Out of 16 crystals that contain silicon, which one has a minimum direct gap of 6.84 eV within 0.30 eV? Candidates are calculated one at a time with r2SCAN in GPAW to answer this. The crystal structures were relaxed beforehand with PBEsol.

Each candidate comes with a known mean atomic mass, listed here.

```
candidate      structure  mean atomic mass (u)
KGaSiO4             P6_3                  28.7
MgSiAs2           Pna2_1                  50.6
Si3Ge               P3m1                  39.2
Zn2SiO4           spinel                  31.8
SiO2              P3_221                  20.0
HfSiC2            P6_3mc                  57.6
SiSnC2              P3m1                  42.7
SiO2            I4_1/amd                  20.0
Si3TeO8               C2                  28.3
HfSi2O6               C2                  36.7
Si5Sn               P3m1                  43.2
FeSi               P2_13                  42.0
SiO2               P2_13                  20.0
Ca2Si2AsP2Cl3         Cm                  38.0
SiO2              P3_121                  20.0
Si3N4             P6_3/m                  20.0
```

Since earlier results for crystals that contain silicon show that a higher mean atomic mass mostly comes with a smaller minimum direct gap, that relation is used to decide which candidate to try. For the first candidate, Si3TeO8, the calculated minimum direct gap is 4.27 eV. Being too low, this calls for a candidate with a mean atomic mass that is lower. SiO2 (P3_221), at 20.0 u, gives 6.84 eV. This crystal fits the requirement, so no further candidates need to be checked.